The search concerns 9 crystals of three elements, of which one with a volume per atom of 15.1 Å³ (within 0.6 Å³) is wanted. Each volume per atom is calculated separately with vdW-DF-cx in SIESTA.

Known values of the mean atomic mass are given for all candidates in the following table.

```
candidate         mean atomic mass (u)
YRu3Si2 (P6/mmm)                  74.7
HfTeSe (P2/m)                    128.4
In2TeSe (Fmmm)                   109.1
YNi2Si2 (I4/mmm)                  52.5
ZrHf3O8 (I-42m)                   62.9
NbMoSe4 (Cm)                      84.1
Cu3AgBr4 (P-43m)                  77.3
InB2N3 (Cm)                       29.7
Al3PN2 (P3m1)                     23.3
```

Among crystals of three elements, a larger volume per atom is mostly seen where the mean atomic mass is higher, according to earlier results. This guides the selection. As the first candidate, Cu3AgBr4 is calculated, and its volume per atom comes out as 24.4 Å³. The value lies above the target. The next candidate, InB2N3, has a lower mean atomic mass (29.7 u) and yields 10.7 Å³. From a linear estimate through the last two results, the target corresponds to a mean atomic mass of about 45.0 u. The closest remaining candidate is YNi2Si2, with 52.5 u, which yields 14.7 Å³. The target is met by this crystal, so no further candidates are examined.